This search looked for a mean nearest-neighbour distance of 2.5440 Å, within 0.0200 Å, among 13 crystals of space group R3m. The mean nearest-neighbour distance was computed candidate by candidate with SevenNet-0 in SevenNet. Each candidate's mean atomic mass was available in advance and is tabulated here.

| candidate | mean atomic mass (u) |
|---|---|
| In2AsN | 79.6 |
| HfTi3NbN5 | 48.5 |
| BaSnO2F2 | 54.3 |
| AlB4As4N | 38.4 |
| ZnCoTe2 | 94.9 |
| GaAgSbCl | 83.7 |
| Hf6GeSnC6 | 95.3 |
| VCrCN | 32.2 |
| Si3Ge2Sn2C3 | 50.3 |
| MgGa2O4 | 32.5 |
| GaIn6N7 | 61.2 |
| Ba3LaTa3O12 | 67.7 |
| Ga6BiPO14 | 40.1 |

Earlier data on crystals of space group R3m linked a higher mean atomic mass with a larger mean nearest-neighbour distance in most cases. This relation, limited to crystals of space group R3m, directed the search.

The first candidate was VCrCN, with a calculated mean nearest-neighbour distance of 2.0376 Å. Since the value fell short of the target, In2AsN was chosen for its higher mean atomic mass of 79.6 u. Its result was 2.3191 Å. Too low. A higher mean atomic mass was sought, and ZnCoTe2, at 94.9 u, gave 2.5331 Å. It matched 2.5440 Å within the tolerance, which identified it as the crystal looked for. The search took three runs.